ZnGaTlO4 (R3m): steering its lattice parameter a with the share of Ga replaced by Al

We look for the share of Ga replaced by Al that gives ZnGaTlO4 (R3m) a lattice parameter a of 3.383 Å, within 0.003 Å, using PBE calculations in Quantum ESPRESSO 7.5. The available runs cover 0, 33.3, 66.7 and 100 % and nothing in between.

The first run, at 100 %, gives 3.359 Å. With the first run at an extreme setting already falling short, the search can move in one direction only. It continues with 33.3 % and obtains 3.406 Å. Drawing a straight line through the last two points puts the target near 66 %. The closest setting we can use is 66.7 %, and it yields 3.384 Å. With the target reached within the tolerance, no further runs are needed. In total the search took three runs.